Using VASP with PBEsol, we search for the biaxial strain in the (001) plane at which ZnInSiN3 (Cc) reaches a density of 5.784 g/cm³, within 0.010 g/cm³. Calculations are available only at the following settings: -1.2, 0, +1.2 and +2.4 %.

Our starting point is 0 %, which gives 5.872 g/cm³. The value so far is too high. Since stretching a crystal usually lowers its density, the next setting should lie on the side this indicates, so we try +1.2 %. It gives 5.778 g/cm³. With this, the target of 5.784 g/cm³ is met within the tolerance, and the search is complete.